The goal is a crystal with an electron affinity of 3.3 eV. A deviation of up to 0.1 eV is accepted. There are 10 films with (11-20) faces to choose from. We calculate them one by one with PBEsol in VASP. The crystal structures had been relaxed with PBE before these calculations.

The band gap of each candidate is known from earlier calculations. The values are listed below.

| candidate | crystal structure | film | band gap (eV) |
|---|---|---|---|
| MgCdTe2(11-20) | P3m1 | 4.6 Å | 2.522 |
| YScO3(11-20) | P3m1 | 7.1 Å | 2.965 |
| LiNbO3(11-20) | R3c | 10.4 Å | 3.106 |
| GaInP2(11-20) | P3m1 | 8.1 Å | 1.630 |
| Li3As(11-20) | P6/mmm | 9.0 Å | 1.095 |
| SiC(11-20) | P-6m2 | 7.7 Å | 0.862 |
| YAl2InN4(11-20) | P3m1 | 8.5 Å | 1.296 |
| SiGeC(11-20) | P3m1 | 10.0 Å | 0.195 |
| Cd2TeSe(11-20) | P3m1 | 6.8 Å | 1.638 |
| BN(11-20) | wurtzite | 5.1 Å | 3.837 |

The choice follows a trend seen in earlier results for films with (11-20) faces. Those with a larger band gap mostly have a smaller electron affinity.

1. First comes SiC(11-20). Its result is 4.4 eV.
2. The value exceeds the target. A larger band gap is called for. MgCdTe2(11-20) has 2.522 eV and gives 3.3 eV.

This meets the target of 3.3 eV, so the search ends here.